### Among crystals that contain bismuth: a crystal with a specified mean nearest-neighbour distance

This brief searches 12 crystals that contain bismuth for a mean nearest-neighbour distance of 2.8188 Å within 0.0300 Å. Candidates are calculated one by one with PET-MAD-S 1.6 in UPET.

The mean atomic mass of each candidate is already known and is listed below.

\begin{tabular}{lrr}
\hline
candidate & structure & mean atomic mass (u) \\
\hline
Ag4Bi & Ccce & 128.1 \\
BiPO4 & Cmcm & 50.7 \\
Li9BiSb2 & Immm & 42.9 \\
Bi4Te2Se & R-3m & 167.2 \\
NaBi & NiAs type & 116.0 \\
GaBi & CsCl type & 139.4 \\
CdSnBiSb & R3m & 140.5 \\
NaBi & P4/mmm & 116.0 \\
AuPt3Sn2Bi2 & P3m1 & 179.7 \\
MgGeBiP & R3m & 84.2 \\
BaPbBiSbS6 & Cm & 86.8 \\
GaBiTeS2 & Imm2 & 94.1 \\
\hline
\end{tabular}

In crystals that contain bismuth, as earlier results show, a larger mean nearest-neighbour distance mostly accompanies a higher mean atomic mass. The search uses this as a guide.

1. First comes Bi4Te2Se. Its mean nearest-neighbour distance is 3.0715 Å.
2. As the value is above the target, CdSnBiSb is chosen next for its lower mean atomic mass of 140.5 u. It yields 2.8314 Å.

The search ends with this crystal, which meets the target after two runs.